Screening crystals that contain selenium for a chosen maximum zone-centre phonon frequency without LO shift

The question is which of 15 crystals that contain selenium has a maximum zone-centre phonon frequency without LO shift of 362.62 cm⁻¹ within 9.00 cm⁻¹. To answer it, we calculate the maximum zone-centre phonon frequency without LO shift with PET-OMat-S in UPET, taking the candidates one by one. The table below lists the mean atomic mass of every candidate, which is known in advance.

| candidate | mean atomic mass (u) |
|---|---|
| Al4GaHgSe8 (F-43m) | 72.1 |
| Cu2GeSe3 (Imm2) | 72.8 |
| ZrHfAs3Se (P4mm) | 95.6 |
| Al2TeSe2 (P1) | 67.9 |
| Pb4Te2SeS (P2/m) | 149.4 |
| Zn3TeSeS (Imm2) | 72.5 |
| LiSnTeSe (R3m) | 83.1 |
| HgPb2Te2Se (I4mm) | 158.2 |
| K3BaSe2Br (P4/mmm) | 70.4 |
| Cd5HgTeSe5 (P3m1) | 107.1 |
| Cd3HgSe2S2 (Pmm2) | 95.0 |
| Hg2SeS (R-3m) | 128.1 |
| BaAu2Se2 (I4/mmm) | 137.8 |
| Ti2FeSeS3 (Cm) | 46.7 |
| Zn4Se3S (P-43m) | 66.3 |

Earlier results for crystals that contain selenium show that those with a higher mean atomic mass mostly have a lower maximum zone-centre phonon frequency without LO shift, and this guides our choice among the candidates.

Beginning with Cd3HgSe2S2, we find a maximum zone-centre phonon frequency without LO shift of 259.36 cm⁻¹. To raise the result, a candidate with a lower mean atomic mass is selected: Ti2FeSeS3 (46.7 u), giving 361.56 cm⁻¹. Since this is within the tolerance of the target, this crystal is the one we were looking for.